**Finding the biaxial strain in the (001) plane that gives SiO2 (rutile) a chosen maximum zone-centre phonon frequency without LO shift**

This part searches for a value of the biaxial strain in the (001) plane that brings the maximum zone-centre phonon frequency without LO shift of SiO2 (rutile) to 996 cm⁻¹. Results within 3 cm⁻¹ count as a match. The method is non-SCC DFTB, and the program is DFTB+. The set of possible settings is 0, +0.75, +1.5 and +2.25 %, and no others can be run.

The first run, at 0 %, gives 1064 cm⁻¹. A value above the target at the end of the range leaves only one direction open. The run with +1.5 % comes next and gives 1019 cm⁻¹. A linear estimate from the last two runs puts the target near +2.27 %. The closest setting I can use is +2.25 %. The result there is 998 cm⁻¹. The result matches 996 cm⁻¹ within the tolerance. So the search stops after three runs.